The question is which of 10 crystals that contain selenium has a band gap of 1.07 eV, within 0.04 eV. The band gap is calculated with MS2 in GPAW 26.7.0, one candidate at a time. Before these calculations, the structures had been relaxed with a different method, r2SCAN+D3(BJ). Here are the candidates with their mean atomic mass, which is known beforehand.

```
candidate     structure  mean atomic mass (u)
In2SeS            P-6m2                 85.17
Ga3InSe3S          P3m1                 74.12
Ga7InSe7S          P3m1                 74.23
Sn2Se3S           P-3m1                 84.40
Ga2Tl2TeSe3        P3m1                114.09
VMo3Se8            Pmm2                 80.88
NbMoTeSe3          P3m1                 92.23
Hf3Ta2Te2Se8       P3m1                118.96
HfTeSe             P3m1                128.35
ZrPtSe2S2            Pm                 84.73
```

Looking at earlier results for crystals that contain selenium, the ones with a higher mean atomic mass mostly show a smaller band gap, so the mean atomic mass serves as a guide in the choice. I started with VMo3Se8, which gives 0.00 eV. We are below the target, so I chose Ga3InSe3S, which has a lower mean atomic mass (74.12 u). The calculation gives 1.09 eV. So this crystal is the one, found after two runs.